Target: a density of 3.388 g/cm³ for SnSiO4 (P2_1), within 0.006 g/cm³. The strain along [010] under uniaxial stress is varied in PBE runs with VASP. Calculations can be done at 0, +1.5, +3 and +4.5 % and at no other settings.

The search starts at 0 %, which gives 3.506 g/cm³. Because stretching a crystal usually lowers its density, a value that is too high points to +1.5 % as the next setting. It gives 3.474 g/cm³. A straight line through the last two runs reaches the target at about +5.5 %. The nearest available setting, +4.5 %, gives 3.391 g/cm³. The target, 3.388 g/cm³, is reached within tolerance, so the search ends here after three runs.